# Solution: picking one of the crystals that contain niobium with a set density of states near the Fermi level

Using LDA in the unnamed plane-wave code, candidates among 12 crystals that contain niobium are calculated one by one until one has a density of states near the Fermi level within 0.1 states/eV per atom of 0.9 states/eV per atom.

Earlier calculations give the following values of mean nearest-neighbour distance for the candidates.

```
candidate           mean nearest-neighbour distance (Å)
MgNbAl2O6 (R32)                                    1.88
NbSbTe4 (P-6m2)                                    2.89
TiNbC2 (P4/mmm)                                    2.17
Sr2HfNbO6 (P4/mmm)                                 2.17
Nb2W (CdI2 type)                                   2.77
Ta2Nb4C3 (Cm)                                      2.16
BaNbS3 (P6_3/mmc)                                  2.64
Nb3Ge2Sn2C3 (R3m)                                  2.24
NbTe (NiAs type)                                   2.77
NbN (wurtzite)                                     1.96
SrSc2NbO6 (R32)                                    1.99
NbS (NiAs type)                                    2.49
```

Guide for the choice: in earlier results for crystals that contain niobium, the density of states near the Fermi level is mostly higher where the mean nearest-neighbour distance is larger. Candidate one, NbS, has a density of states near the Fermi level of 0.6 states/eV per atom. To bring the value up, NbSbTe4 is taken next, since its mean nearest-neighbour distance is larger (2.89 Å). The result is 0.9 states/eV per atom. That matches the target of 0.9 states/eV per atom, and the search stops after two runs.